## Setting the mean nearest-neighbour distance of FeCo2SnC (P4/mmm) by biaxial strain in the (001) plane

This search determines the biaxial strain in the (001) plane that brings the mean nearest-neighbour distance of FeCo2SnC (P4/mmm) to 2.0840 Å (tolerance 0.0010 Å). Each run is a PBE calculation in Quantum ESPRESSO 7.5. Runs are available only at -0.75, 0, +0.75 and +1.5 %.

Run 1 at +1.5 %: 2.0981 Å. The current value is too high, and stretching a crystal usually moves its atoms apart. This points to +0.75 % as the next setting. It gives 2.0949 Å. The last step went the right way but not far enough, so the next run is at 0 %. It gives 2.0842 Å. The result matches the target of 2.0840 Å within the tolerance, so the search stops after three runs.